The aim is to find the biaxial strain in the (10-10) plane at which the volume per atom of Mg2Zn2CdO5 (R3m) reaches 13.249 Å³, within 0.010 Å³. Calculations with PBE in VASP 6.6.1 are used to answer this. Only the settings 0, +0.75, +1.5 and +2.25 % were available for the runs.

We start at 0 %, where the calculation yields 13.150 Å³. At this point the result is too low. It is known that stretching a crystal usually gives it more volume. This points the search toward +0.75 %, where the value is 13.247 Å³. This meets the target of 13.249 Å³ within the tolerance, so the search stops after two runs.